## Selecting from crystals that contain cadmium by volume per atom

Using MACE-MPA-0 in MACE, we calculate the volume per atom of 15 crystals that contain cadmium one at a time until one comes to 13.289 Å³, within 0.800 Å³. The table below gives the known mean atomic mass of each candidate.

```json
[
  {"candidate": "La6InCdC2 (P4/mmm)", "mean atomic mass (u)": 108.5},
  {"candidate": "Li2CdGeO4 (Pmn2_1)", "mean atomic mass (u)": 32.9},
  {"candidate": "Zn4CdCoAu2 (R-3m)", "mean atomic mass (u)": 103.4},
  {"candidate": "Mg2ZnCdSe4 (I-42m)", "mean atomic mass (u)": 67.8},
  {"candidate": "EuLuCdHg (I-4m2)", "mean atomic mass (u)": 160.0},
  {"candidate": "HfCd2O4 (Pbam)", "mean atomic mass (u)": 66.8},
  {"candidate": "ZnAl4CdO8 (C2/m)", "mean atomic mass (u)": 29.6},
  {"candidate": "AlCd (Fd-3m)", "mean atomic mass (u)": 69.7},
  {"candidate": "HgCdTe2 (P3m1)", "mean atomic mass (u)": 142.1},
  {"candidate": "CdHOF (P6_3mc)", "mean atomic mass (u)": 37.1},
  {"candidate": "La2CdMoO6 (R-3)", "mean atomic mass (u)": 58.2},
  {"candidate": "CdSnS2 (P4/mmm)", "mean atomic mass (u)": 73.8},
  {"candidate": "Cd2AsH (P4/mmm)", "mean atomic mass (u)": 75.2},
  {"candidate": "Cd2Ge2Sb3P (C2)", "mean atomic mass (u)": 95.8},
  {"candidate": "Mg8ZnCdO10 (R-3m)", "mean atomic mass (u)": 26.6}
]
```

Earlier results for crystals that contain cadmium show that those with a higher mean atomic mass mostly have a larger volume per atom. This guides the choice of the next candidate.

We calculate HgCdTe2 first and obtain 36.883 Å³.

That is too high, so next we take a crystal with a lower mean atomic mass: Mg8ZnCdO10, whose mean atomic mass is 26.6 u. It gives 10.082 Å³.

The linear estimate from the last two results places the target near a mean atomic mass of 40.4 u. The closest remaining candidate is CdHOF, at 37.1 u, which yields 13.325 Å³.

That matches 13.289 Å³ within the tolerance, so this crystal is the one sought, found after three runs.